# Finding the pressure that sets the density of ZrPbSeO2 (P4/mmm)

We wish to know the pressure at which the density of ZrPbSeO2 (P4/mmm) comes to 7.41 g/cm³, give or take 0.03 g/cm³. Calculations with PET-OMat-S, carried out in UPET 0.3.1, will settle the question. We are restricted to the settings 0, 2.5, 5 and 7.5 GPa, since runs are possible at these and at no others.

The first run, at 0 GPa, gives 7.03 g/cm³. Our value is too low at this stage. Since pressure raises the density, the next setting to try is 2.5 GPa, and it gives 7.22 g/cm³. The straight line through the last pair of points crosses the target at about 5.0 GPa, so the next run is at 5 GPa, the nearest setting. It yields 7.39 g/cm³. This meets the target of 7.41 g/cm³ within the tolerance, and the search ends after three runs.